The search looked for an electron affinity of 2.06 eV, within 0.10 eV, among 13 films with (110) faces. Each candidate was calculated in turn in PySCF 2.15.1 at the LDA level. Before these calculations, all structures had been relaxed with PBEsol. Below, each candidate is listed with its band gap, taken from earlier calculations.

```
candidate     crystal structure                    film  band gap (eV)
SnSe(110)             rock salt                   4.2 Å            1.1
AgGaS2(110)               I-42d                   6.0 Å            1.8
Hg2TeSe(110)                  –  9 Å, Te at the surface            0.5
InAs(110)           zinc blende                   8.6 Å            0.8
Pb2TeS(110)              P4/mmm                   6.3 Å            0.7
GaP(110)            zinc blende                   7.7 Å            1.1
CsI(110)              rock salt                  13.5 Å            3.3
PbTe(110)             rock salt                  11.4 Å            0.2
Cd2SeS(110)                   –   8 Å, S at the surface            0.3
Hg2SeS(110)                   –   9 Å, S at the surface            0.6
CdSe(110)           zinc blende                  10.8 Å            1.1
CsCl(110)             CsCl type                  11.5 Å            4.3
In3As2P(110)             C222_1                  17.1 Å            0.8
```

For films with (110) faces, earlier results indicated that the electron affinity was mostly smaller where the band gap was larger. This rule guided the search.

Hg2SeS(110) was calculated first. Its electron affinity was 5.07 eV. The value lay above the target, so CsCl(110), with a larger band gap (4.3 eV), followed. It gave 1.20 eV. Taking a linear estimate through the two latest results, the target corresponded to a band gap of about 3.5 eV. CsI(110) came nearest with 3.3 eV and gave 2.02 eV. As this crystal met the target of 2.06 eV, it was taken as the result of the search.